Search of crystals of four elements by minimum direct gap

The candidates are 12 crystals of four elements. The goal is a minimum direct gap of 1.06 eV, within 0.10 eV. We calculate the minimum direct gap of one candidate after another, with PBEsol+D3(BJ) in SIESTA.

The table below gives the formation energy for each candidate. The values come from earlier calculations.

\begin{tabular}{lr}
\hline
candidate & formation energy (eV/atom) \\
\hline
CaCdS2O8 (Amm2) & -1.8917 \\
Zn3Cd3Te5S (P3m1) & -0.2393 \\
BaCaC2O6 (R-3m) & -2.4056 \\
ZnCdS2O8 (Amm2) & -1.4044 \\
Li2CdSnS4 (I-42m) & -1.0304 \\
Rb2LiBiCl6 (P4/mmm) & -1.7716 \\
Zn2Al3InO8 (Cm) & -2.3656 \\
Al4GaAs3N2 (I-4m2) & -0.4704 \\
BaSrPb2O6 (Imm2) & -1.9832 \\
Ga4Sb2AsP (Pm) & -0.1671 \\
AlGa2InO6 (Cm) & -2.2182 \\
Al4GaAs3P2 (I-4m2) & -0.3959 \\
\hline
\end{tabular}

Among crystals of four elements, earlier results link formation energy and minimum direct gap. A higher formation energy mostly means a smaller minimum direct gap. We pick candidates on that basis.

First candidate: Zn2Al3InO8. Result: 2.31 eV. Too high. Next is Rb2LiBiCl6, whose formation energy is higher (-1.7716 eV/atom). The result is 1.12 eV. The result meets 1.06 eV. This is the crystal we sought, found after two runs.